Finding the thickness of a film with (111) faces that gives YB6 (Pm-3m) a wanted mean nearest-neighbour distance

At which thickness of a film with (111) faces does the mean nearest-neighbour distance of YB6 (Pm-3m) reach 1.7968 Å, within 0.0010 Å? We answer this with PET-OMat-S calculations in UPET. The choice is limited to 4.7, 7, 9.3 and 11.7 Å, the only settings at which runs can be made.

A first run at 11.7 Å gives 1.8020 Å. The first result, taken at an end of the range, was too high. That leaves settings on one side only, so we go on with 7 Å, which yields 1.7931 Å.

The runs at 7 Å and 11.7 Å lie on either side of the target, so we go to 9.3 Å between them and get 1.7962 Å. This meets the target within the tolerance, and the search ends.